**Finding the right biaxial strain in the (001) plane for a chosen volume per atom in NaInO (P4/mmm)**

The question here is which biaxial strain in the (001) plane brings the volume per atom of NaInO (P4/mmm) to 17.0 Å³, within 0.1 Å³. We answer it with PET-OMAD-S calculations in UPET 0.3.1. The choice is limited to the settings that can actually be calculated, namely -1, 0, +1 and +2 %.

A first calculation at −1 % yields 16.4 Å³.
The value so far is too low. Since stretching a crystal usually gives it more volume, the next setting to try is +1 %, which gives 17.0 Å³.
That is close enough, and the search ends.